Goal: find which of 11 crystals that contain yttrium has an elastic constant C44 of 111.3 GPa, within 4.0 GPa. Candidates are calculated one at a time with PBEsol in ABINIT.

The volume per atom of each candidate is known from earlier calculations:

| candidate | volume per atom (Å³) |
|---|---|
| Cs2YAgI6 (Fm-3m) | 41.912 |
| YNiBi (half-Heusler) | 21.791 |
| YAlN2 (P3m1) | 14.098 |
| YPdBi (half-Heusler) | 24.285 |
| YScInN3 (I4mm) | 12.779 |
| YGaN2 (P3m1) | 14.633 |
| YGaN2 (P-4m2) | 14.463 |
| YF3 (ReO3 type) | 20.311 |
| Cs2YAgF6 (Fm-3m) | 19.332 |
| YScN2 (P3m1) | 15.131 |
| Y2AlN3 (P-3m1) | 12.313 |

Earlier results for crystals that contain yttrium show that those with a larger volume per atom mostly have a lower elastic constant C44. This guides the choice.

Run 1, YAlN2: 35.0 GPa.

This is too low, so next is a crystal with a smaller volume per atom: Y2AlN3, with 12.313 Å³. It gives 111.8 GPa.

This is the crystal that was looked for, and the search ends.